The question is which strain along [0001] under uniaxial stress gives Mg2SiSnO6 (R3) a volume per atom of 10.03 Å³, allowing a deviation of 0.01 Å³. I answer it with the unnamed plane-wave code, at the r2SCAN level. For this question I am restricted to runs at 0, +1.2, +2.4 and +3.6 %.

The run at 0 % comes first and gives 9.95 Å³. The value so far is too low. Since stretching a crystal usually gives it more volume, I move to +2.4 %, which gives 10.12 Å³. On a straight line through the last two runs the target lies at about +1.1 %, so I go to +1.2 %, the nearest setting on offer. It gives 10.03 Å³. This result lies close enough to 10.03 Å³, and the search ends after three runs.